**Screening crystals that contain bismuth by minimum direct gap**

The task is to find which of 13 crystals that contain bismuth has a minimum direct gap of 0.511 eV, to within 0.080 eV. We work through the candidates one by one. The calculations use rev-vdW-DF2 in VASP.

We already have the volume per atom for each candidate from earlier calculations. Here they are.

\begin{tabular}{lr}
\hline
candidate & volume per atom (Å³) \\
\hline
Bi2Se2O (P4/nmm) & 24.288 \\
Pb2Bi2Se5 (P-3m1) & 29.122 \\
Cd2Bi2Se5 (P-3m1) & 26.307 \\
SnBi4Te7 (P-3m1) & 34.302 \\
CdBi4Te7 (P-3m1) & 33.586 \\
Bi2SO2 (R3m) & 19.317 \\
SnBiSbS4 (R3m) & 25.021 \\
LiBiO2 (P4mm) & 14.117 \\
Hg3Bi2S2Cl8 (C2/m) & 26.842 \\
BiSbTeSe2 (P2/m) & 29.867 \\
Sc2BiIO4 (P4/mmm) & 19.241 \\
Bi4Te3O3 (R3m) & 24.314 \\
Bi2Te2S (Cm) & 31.708 \\
\hline
\end{tabular}

I used a trend from earlier results for crystals that contain bismuth. In these, a larger volume per atom mostly comes with a smaller minimum direct gap.

The first candidate is Bi4Te3O3. Its minimum direct gap comes out as 0.628 eV.

The value is too high, so the next crystal needs a larger volume per atom. We try SnBiSbS4 (25.021 Å³) and get 0.474 eV.

It meets the target within the tolerance. The search needed two runs to find this crystal.